Which of 11 films with (010) faces that contain boron has a net spin moment per atom of 1.1 μB, within 0.1 μB? The net spin moment per atom is calculated with PBEsol in GPAW, one candidate at a time.

For each candidate, the mean nearest-neighbour distance is already known from previous calculations:

\begin{tabular}{lrrr}
\hline
candidate & crystal structure & film & mean nearest-neighbour distance (Å) \\
\hline
FeCoB2(010) & Pmc2\_1 & 3.9 Å & 1.8615 \\
Fe3Ni5Pd2B10(010) & – & 7 Å, Pd at the surface & 1.9174 \\
FeCoB(010) & Ima2 & 5.0 Å & 1.9918 \\
Fe3Co2Ni5B10(010) & – & 7 Å, Co at the surface & 1.9247 \\
FeB(010) & Pnma & 8.8 Å & 1.9284 \\
FeB4(010) & Pnnm & 13.2 Å & 1.7448 \\
FeNiB2(010) & P2\_1/m & 4.5 Å & 1.9262 \\
CrFeB2(010) & Pmc2\_1 & 12.2 Å & 1.9297 \\
Mn2GaB(010) & Pmn2\_1 & 6.5 Å & 2.0948 \\
MnFeB2(010) & Pmc2\_1 & 4.0 Å & 1.8692 \\
Mn2Fe3Ni5B10(010) & – & 7 Å, Mn at the surface & 1.9224 \\
\hline
\end{tabular}

Among films with (010) faces that contain boron, previous calculations indicate that a larger mean nearest-neighbour distance usually goes with a larger net spin moment per atom. This trend informs which candidate to examine next.

1. The first calculation, for MnFeB2(010), yields 0.7 μB.
2. With the value below the target, CrFeB2(010) is chosen for its larger mean nearest-neighbour distance of 1.9297 Å. Its result is 0.6 μB.
3. Contrary to expectation, CrFeB2(010) lies further from the target. The mean nearest-neighbour distance alone does not decide the outcome, and the search goes on. Since the value is too low, the next candidate should have a larger mean nearest-neighbour distance. FeCoB(010), with 1.9918 Å, gives 1.1 μB.

This crystal fulfils the requirement, and no further candidates need to be examined.